For Hf (hcp), we ask which pressure gives a lattice parameter a of 3.133 Å, with a tolerance of 0.003 Å, and answer it with MS2 runs in GPAW. Runs can be performed at 0, 1.5, 3, 4.5 and 6 GPa, but not at any intermediate setting.

We start at 1.5 GPa, which gives 3.152 Å. So far the value is too high. We know that pressure usually shortens the lattice parameters, so the search continues with 4.5 GPa and obtains 3.126 Å. A linear estimate from the last two results points to about 3.7 GPa, so we run at 3 GPa and obtain 3.139 Å. The target of 3.133 Å lies between the results for 3 GPa and 4.5 GPa, which are neighbouring settings, but neither is within the tolerance. The closest is 3 GPa, with 3.139 Å. A straight line between the two results reaches the target at about 3.7 GPa.